The task is to find the biaxial strain in the (0001) plane that brings the band gap of ZrHfSnS6 (P3m1) to 0.804 eV, within 0.002 eV. Each run is a calculation with PBE+D3(BJ) in GPAW. The allowed settings are -2, -1, 0, +1 and +2 %, and no others.

The first run is at 0 %. It gives 0.782 eV.

The value falls short of the target. We do not yet know the direction of change, so a second run is made at +2 %. The result is 0.803 eV.

The value matches the target within the tolerance. The search is complete after two runs.